## Screening of crystals with the fluorite structure that contain oxygen for a chosen value of the lattice parameter a

Which of 10 crystals with the fluorite structure that contain oxygen reaches a lattice parameter a of 5.155 Å within 0.020 Å? I address this with PBE calculations in VASP 6.6.1, one candidate after another. Each candidate's mean atomic mass is known in advance, as listed in the following table.

```
candidate  mean atomic mass (u)
IrO2                         75
TiO2                         27
SnO2                         50
HfO2                         70
SiO2                         20
GeO2                         35
MoO2                         43
CeO2                         57
MnO2                         29
TbO2                         64
```

Since earlier results for crystals with the fluorite structure that contain oxygen mostly pair a higher mean atomic mass with a larger lattice parameter a, I use the mean atomic mass to pick which candidate to try.

I start with TbO2, whose lattice parameter a comes out as 5.337 Å. The result exceeds the target. I therefore choose SnO2, whose mean atomic mass is lower at 50 u, and obtain 5.148 Å. This crystal matches the target of 5.155 Å within the tolerance, so it is the one I was looking for. The search took two runs.